Which of 14 crystals that contain tantalum has a transverse speed of sound of 2.3 km/s, within 0.1 km/s? We calculate the transverse speed of sound with SevenNet-l3i5 in SevenNet, one candidate at a time.

From earlier calculations, the candidates have the following volumes per atom:

<table>
<tr><th>candidate</th><th>volume per atom (Å³)</th></tr>
<tr><td>Sr2TaRuO6 (C2/m)</td><td>13.02</td></tr>
<tr><td>TaNbC2 (C2/m)</td><td>11.34</td></tr>
<tr><td>TaNbB4 (Immm)</td><td>9.32</td></tr>
<tr><td>RbK3Ta4O12 (C2)</td><td>16.56</td></tr>
<tr><td>Zr2TaSi9C12 (P31m)</td><td>11.81</td></tr>
<tr><td>Ta3Mo3C2N (P3)</td><td>13.18</td></tr>
<tr><td>LuTaO4 (Pnc2)</td><td>12.68</td></tr>
<tr><td>Ta3NbC4 (P2/c)</td><td>11.30</td></tr>
<tr><td>BaSrTa2O6 (P4/mmm)</td><td>13.78</td></tr>
<tr><td>Ti2TaVC4 (C2/m)</td><td>10.24</td></tr>
<tr><td>TaSiC2 (P6_3mc)</td><td>12.39</td></tr>
<tr><td>TaSi3Ge2C2 (Pm)</td><td>15.69</td></tr>
<tr><td>TiTaSi2Ge2 (F222)</td><td>15.48</td></tr>
<tr><td>TaAlPb2O6 (Amm2)</td><td>12.59</td></tr>
</table>

For crystals that contain tantalum, earlier results link a larger volume per atom to a lower transverse speed of sound in most cases. The search uses this to pick candidates.

The first candidate is TaNbB4, with a transverse speed of sound of 4.0 km/s.

The value is too high. Next comes BaSrTa2O6, with a larger volume per atom of 13.78 Å³, and it gives 2.9 km/s.

A linear estimate points to a volume per atom of roughly 16.21 Å³. The closest remaining candidate is RbK3Ta4O12, with 16.56 Å³. It yields 2.2 km/s.

This crystal meets the target of 2.3 km/s. The search ends after three runs.